### Solution: choosing the biaxial strain in the (001) plane that gives Hf2Ti3NbN6 (C2/m) its wanted density

The task is to find the biaxial strain in the (001) plane at which Hf2Ti3NbN6 (C2/m) has a density of 9.00 g/cm³, within 0.03 g/cm³. The runs use PBEsol in VASP. The setting must be one of -2, -1, 0, +1 and +2 %, as no other runs are possible.

At 0 %, the first run gives 9.14 g/cm³.

Next step: +2 %, chosen because the value is too high and stretching a crystal usually lowers its density. This run gives 8.88 g/cm³.

By a linear estimate from the last two runs, the target lies near +1.1 %. The closest setting available, +1 %, gives 9.01 g/cm³.

That result is close enough to the target of 9.00 g/cm³, and the search stops after three runs.

The table below collects every run from the steps above, in the order they were carried out.

```
strain (%)  density (g/cm³)
0                      9.14
2                      8.88
1                      9.01
```